### A search among crystals that contain chlorine for a chosen mean nearest-neighbour distance

Among 12 crystals that contain chlorine, I looked for one with a mean nearest-neighbour distance of 2.7213 Å, within 0.0400 Å, calculating the mean nearest-neighbour distance with PBE in SIESTA for one candidate at a time. Each candidate's mean atomic mass, known in advance, is given below:

```
candidate    structure  mean atomic mass (u)
CsCuCl3       P6_3/mmc                  60.6
KClO3             Pnma                  24.5
K2TaCl6          Fm-3m                  52.4
ZrNbCl6          Fm-3m                  49.6
Cs2Fe2I3Cl3         Cm                  86.5
KSn2Cl5         I4/mcm                  56.7
TlClO4           F-43m                  50.6
BaClF           P4/nmm                  63.9
CaTiCl5           C2/c                  37.9
Li3AuCl4        I4/mmm                  44.9
Ca6As3BrCl2       P31m                  51.3
K2YAuCl6         Fm-3m                  57.7
```

Among crystals that contain chlorine, a higher mean atomic mass has mostly gone together with a larger mean nearest-neighbour distance in earlier results, and this guided the search.

The first calculation, for Cs2Fe2I3Cl3, gave 2.8424 Å.

That is too high, so I took a crystal with a lower mean atomic mass next: CsCuCl3, with a mean atomic mass of 60.6 u. It gave 2.7106 Å.

This crystal is therefore the one sought, found after two runs.